A minimum direct gap of 1.418 eV, within 0.030 eV, is targeted for Ga6In2Se5S3 (P3m1) by varying the biaxial strain in the (0001) plane. All runs were made in GPAW 26.7.0 with HSE06@PBE. The structures used were not relaxed with the present method but had been relaxed earlier with r2SCAN+D3(BJ). Calculations can be carried out at -2.25, -1.5, -0.75 and 0 % only.

The initial run was done at −1.5 % and yields 1.768 eV. The value is above the target. Since a single run does not show which way to go, a second one was made at 0 %, giving 1.439 eV. This falls within the tolerance, so the search is complete after two runs.